The share of P replaced by As is to be found at which GaP (zinc blende) has a band gap of 0.78 eV, within 0.05 eV. Calculations are done with PBE in GPAW. Runs are restricted to the settings 0, 25, 50 and 75 %.

At 0 %, the first result is 1.47 eV.

The result from the first run, made at one end of the settings, is too high. The search is thus confined to one side, and 50 % follows. The value obtained is 0.75 eV. This is within the tolerance of the target, and the search ends.